We search for the biaxial strain in the (0001) plane that brings the Poisson's ratio of CdH2O2 (P-3m1) to 0.2774 within 0.0010, using PBE+D3(BJ) in Quantum ESPRESSO. Runs are available at -1, 0, +1 and +2 % and at no other setting.

Our first run uses 0 % and returns 0.2922.

Since the value exceeds the target and one run gives no direction, we add a run at +1 %. It returns 0.2847.

From the last two runs, a linear estimate puts the target at about +2.0 %. The run at +2 %, the nearest available setting, returns 0.2774.

The result lies within the tolerance, which ends the search after three runs.